## Locating a target longitudinal speed of sound within crystals of space group P4/nmm

Among 11 crystals of space group P4/nmm, one with a longitudinal speed of sound of 8.194 km/s, within 0.070 km/s, is sought. The longitudinal speed of sound is calculated for one candidate at a time at the PET-MAD-S 1.6+D3(BJ) level with UPET 0.3.1.

Values of the mean nearest-neighbour distance from earlier calculations are given below for all candidates.

| candidate | mean nearest-neighbour distance (Å) |
|---|---|
| NaLiSe | 2.702 |
| Li6SbAs | 2.679 |
| YScN2 | 2.235 |
| HfSiSe | 2.659 |
| BaZnAsF | 2.593 |
| BaZnPF | 2.543 |
| NaAgSe | 2.800 |
| BaZnSbF | 2.687 |
| ZrSiSe | 2.681 |
| KNaSe | 3.056 |
| BaLiTeF | 2.714 |

Candidates are selected on the basis that, for crystals of space group P4/nmm, earlier results mostly link a larger mean nearest-neighbour distance with a lower longitudinal speed of sound.

BaZnSbF is calculated first and gives 3.669 km/s. The value falls short of the target, so a candidate with a smaller mean nearest-neighbour distance is chosen. For YScN2 (2.235 Å), 8.169 km/s is obtained. This result is within the tolerance, so this crystal was identified as the one sought.